We are looking for a crystal among 12 crystals that contain copper whose volume per atom is 33.981 Å³ to within 0.900 Å³. The volume per atom is calculated for one candidate after another, using SevenNet-0 in SevenNet.

For each candidate we already know the mean atomic mass, as the following table shows.

| candidate | structure | mean atomic mass (u) |
|---|---|---|
| Rb3K3Cu2O2 | P-4m2 | 53 |
| Li3CuF6 | R-3 | 20 |
| Cu3N | ReO3 type | 51 |
| CoNiCu2 | I-4m2 | 61 |
| Cu2GeSe3 | Cc | 73 |
| MgCuO2 | Pmn2_1 | 30 |
| ZnCd2CuO4 | Pm | 52 |
| Cu2NF | P-4m2 | 40 |
| Cu4SO | P-43m | 50 |
| LaCu2Ge2 | I4/mmm | 82 |
| NiCu2Ag | P4mm | 73 |
| K2CuPbBr6 | Fm-3m | 83 |

To choose among the candidates, we relied on a trend seen in earlier results for crystals that contain copper: a higher mean atomic mass mostly goes with a larger volume per atom.

We begin the search with ZnCd2CuO4 and obtain a volume per atom of 14.285 Å³.

Since we are below the target, we look for a higher mean atomic mass. For LaCu2Ge2 it is 82 u, and the result is 18.369 Å³.

The result is below the target. Following the rule of thumb, we turn to a higher mean atomic mass and try K2CuPbBr6 (83 u), which gives 34.176 Å³.

That matches the target of 33.981 Å³, and so this crystal is the one sought. The search took three runs in total.